# Crystals that contain nitrogen with a prescribed band gap

Search among 12 crystals that contain nitrogen for a band gap of 2.474 eV, within 0.090 eV. Each candidate is calculated separately with PBE+D3, using CP2K. The structures used here are those relaxed with r2SCAN. The table below gives the known mean atomic mass of each candidate.

| candidate | mean atomic mass (u) |
|---|---|
| Ge3N4 (P31c) | 39.13 |
| Ge3N4 (P6_3/m) | 39.13 |
| Zn2GeSnN4 (Pc) | 47.27 |
| InAlN2 (Cm) | 42.45 |
| KNa2BN2 (I4/mmm) | 20.65 |
| Zn2SiSnN4 (Pc) | 41.70 |
| KAu2BN2 (I4/mmm) | 78.64 |
| Ge3N4 (Fd-3m) | 39.13 |
| LiNO3 (R3m) | 13.79 |
| Ge3N4 (I-43d) | 39.13 |
| BaN2 (C2/c) | 55.11 |
| KAg2BN2 (I4/mmm) | 48.94 |

In earlier results for crystals that contain nitrogen, the mean atomic mass and the band gap mostly move in opposite directions: a higher mean atomic mass, a smaller band gap. This trend guides the search among the candidates.

The first candidate is KAu2BN2. Its band gap comes out at 0.000 eV. The value is below the target. The next candidate, Ge3N4 (P31c), has a lower mean atomic mass of 39.13 u and yields 2.360 eV. To raise the result, KNa2BN2 is taken next, with a lower mean atomic mass of 20.65 u. It gives 1.964 eV. The result for KNa2BN2 moved away from the target, against the rule of thumb. The mean atomic mass is therefore not all that counts. The search continues. To raise the result, LiNO3 is taken next, with a lower mean atomic mass of 13.79 u. It gives 2.526 eV. This is the crystal that was looked for. The search took four runs.